At what thickness of a film with (010) faces does the mean nearest-neighbour distance of NbMo (Cmmm) come to 2.662 Å within 0.005 Å? I determined this with PET-OMat-S calculations in UPET 0.3.1. The available runs cover 4.6, 9.2, 13.8 and 18.4 Å and nothing in between.

At 18.4 Å the result is 2.756 Å. My first run used a setting at one end of the available range, and the value came out too high. That left only the settings on one side. I ran 9.2 Å next, and it gave 2.725 Å. The value moved toward the target but not enough, so I try 4.6 Å, further along. It gives 2.661 Å. That is close enough, so no further runs were needed.